For KLaSn2O6 (P4/mmm), the strain along [001] under uniaxial stress is sought that gives a band gap of 2.9 eV to within 0.1 eV. Each setting is evaluated with HSE06@PBE in GPAW 26.7.0. The crystal structures were relaxed beforehand with PBEsol. Calculations are available only at -3, -1.5, 0, +1.5 and +3 %, so the question can be answered only for these settings.

For the first run, at 0 %, the value obtained is 3.2 eV. With the result above the target and no direction yet known, a second run at +3 % is needed. It gives 2.9 eV. The result is close enough to the target value of 2.9 eV, so the search ends after two runs.